# Mean nearest-neighbour distance of ZnIn2Te4 (I-4) as a function of biaxial strain in the (001) plane

At what biaxial strain in the (001) plane does the mean nearest-neighbour distance of ZnIn2Te4 (I-4) equal 2.7008 Å to within 0.0005 Å? This is determined by PET-OMAD-S calculations in UPET 0.3.1. Runs can be performed at -1, -0.5, 0, +0.5 and +1 %, and at no other setting.

A first calculation at 0 % returns 2.6981 Å.

The current result is too low, and stretching a crystal usually moves its atoms apart. The search therefore moves to +0.5 %. Result: 2.7007 Å. The tolerance is met, and no further runs are needed. The search took two runs.